The aim was to find which of 9 crystals that contain niobium had a formation energy of −1.41 eV/atom, within 0.10 eV/atom. The formation energy was calculated for one candidate at a time with LDA in SIESTA 5.4.2.

For each candidate, the volume per atom from earlier calculations is given here.

| candidate | structure | volume per atom (Å³) |
|---|---|---|
| HfNb2O6 | I4/mmm | 10.089 |
| BaNb2PbO6 | P4/mmm | 13.164 |
| Sc2HfNbAg4 | Pmm2 | 17.567 |
| Nb2WMoSe8 | Imm2 | 20.498 |
| TaNbGe2 | R-3m | 17.326 |
| NbTe4 | P4/mcc | 28.085 |
| Nb2CS2 | P-3m1 | 15.200 |
| NbPd3 | I4/mmm | 14.612 |
| NbVCr2O8 | Pmmm | 9.824 |

For crystals that contain niobium, earlier results indicated that the formation energy is mostly higher where the volume per atom is larger. This was used to pick candidates.

First, Sc2HfNbAg4 was calculated, giving −0.05 eV/atom.

The result was above the target, and the next candidate was chosen with a smaller volume per atom. This was HfNb2O6 (10.089 Å³), which gave −3.22 eV/atom.

The straight line through the two latest results met the target at a volume per atom of about 14.359 Å³, and NbPd3, at 14.612 Å³, was the nearest candidate left. It gave −0.48 eV/atom.

From the last two results, a straight line pointed to a volume per atom of about 13.077 Å³. The remaining crystal closest to this was BaNb2PbO6, with 13.164 Å³. Its result was −2.88 eV/atom.

The search closed without a result. From the values obtained and the rule that guided the choice of candidates, the volume per atom sought lay between 13.164 Å³ and 14.612 Å³. Of the candidates still untried, none fell between these limits. Among the crystals computed, NbPd3 was closest, at −0.48 eV/atom.